## Finding the share of Cd replaced by Mg that gives CdO (zinc blende) a chosen band gap

The goal here is to find the share of Cd replaced by Mg at which CdO (zinc blende) has a band gap of 1.038 eV, within 0.200 eV. We answer this with PBEsol, using Quantum ESPRESSO. You may choose only among 0, 25, 50, 75 and 100 %, since no other settings can be run.

The first run, at 25 %, gives 0.384 eV. The result lies too low. One point alone does not show the trend, so we add a run at 0 %, which yields 0.000 eV. Following a straight line through the last two points, the target should lie near 68 %. So the next run is at 75 %, the closest setting, and gives 2.021 eV. The last two runs define a straight line, which crosses the target at about 39 %. At 50 %, the nearest available setting, the result is 0.979 eV. This meets the tolerance, and the search finishes.